Elastic constant C11 among crystals that contain tin

This section looks for an elastic constant C11 of 363 GPa, to within 9 GPa, among 10 crystals that contain tin. The elastic constant C11 of each candidate is computed separately with SevenNet-l3i5 in SevenNet. For each candidate, the volume per atom from earlier calculations is given in the table.

```
candidate,structure,volume per atom (Å³)
TaNb3Ge4Sn2Sb2,I4mm,19.1
SiGeSn2,R3m,28.1
HfGe2SnO8,I-4,10.7
Li4Cd2SnPb,R-3m,19.6
TaGeSnC,P3m1,19.4
MgZnGeSnO6,R3,11.1
Ca3Hf4SnO12,Im-3,13.3
Zn2SnTeSe2,P-3m1,23.4
Sr2ZrSnO6,P4/mmm,14.4
HfZn2SnO6,R3,11.8
```

Among crystals that contain tin, a larger volume per atom has mostly gone with a lower elastic constant C11 in earlier results, and the search uses this as a guide. For the first candidate, Li4Cd2SnPb, the elastic constant C11 comes out as 48 GPa. The value is too low, so we turn to MgZnGeSnO6, whose volume per atom is smaller at 11.1 Å³. Its result is 279 GPa. The result falls short of the target. The next candidate therefore has a smaller volume per atom: HfGe2SnO8 (10.7 Å³), which gives 361 GPa. The crystal matches the target value 363 GPa within the tolerance, which ends the search.